# Density of MnFe2Co2Ni7 (Pmmm) as a function of biaxial strain in the (001) plane

The biaxial strain in the (001) plane is varied until the calculated density of MnFe2Co2Ni7 (Pmmm) comes within 0.02 g/cm³ of 8.77 g/cm³. All runs use MEAM in LAMMPS. No settings other than -3, -2, -1 and 0 % are accessible to calculation.

A first calculation at 0 % gives a value of 8.55 g/cm³.
At this stage the result was too low. It is known that stretching a crystal usually lowers its density. Accordingly, the search moved to -1 %, where the calculated value was 8.63 g/cm³.
A linear estimate from the last two runs places the target near -2.7 %. The closest available setting is -3 %, which gives 8.80 g/cm³.
The results at -3 % and -1 % bracket the target. The intermediate setting -2 % gives 8.72 g/cm³.
Between the adjacent settings -3 % and -2 % the calculated value passes the target of 8.77 g/cm³, but neither result is within the tolerance. Interpolating linearly gives an estimated setting of about -2.6 %. The closest result obtained is that for -3 %, 8.80 g/cm³.